## Finding the thickness of a film with (11-20) faces at which ZnS (P6_3mc) reaches a given electron affinity

The task is to determine at which thickness of a film with (11-20) faces the electron affinity of ZnS (P6_3mc) comes to 3.565 eV within 0.020 eV. Each run is a PBEsol calculation in the unnamed code. Runs are available only at 3.8, 5.7, 7.6 and 9.5 Å, and no intermediate settings may be used.

A first calculation at 5.7 Å yields 3.470 eV. That lies too low, but with only one result we cannot yet tell which way to move. A second run at 9.5 Å gives 3.573 eV. That is close enough to 3.565 eV to meet the tolerance, and the search is therefore finished.